Finding the biaxial strain in the (001) plane that gives Ba2TiRuO6 (P4/mmm) its target mean nearest-neighbour distance

This memo tracks a search: for Ba2TiRuO6 (P4/mmm), what biaxial strain in the (001) plane brings the mean nearest-neighbour distance to 2.169 Å within 0.001 Å? Each run uses PET-OMat-S in UPET. For this study, runs are limited to -1.5, -1, -0.5 and 0 %, with nothing in between.

First up is 0 %, giving 2.174 Å. So far the result is too high. We know that stretching a crystal usually moves its atoms apart, so that points to −1 % as the next setting. It gives 2.162 Å.

A straight line through the last two runs reaches the target at about −0.42 %. The nearest available setting is −0.5 %, which gives 2.169 Å. Close enough to the target of 2.169 Å, so we are done after three runs.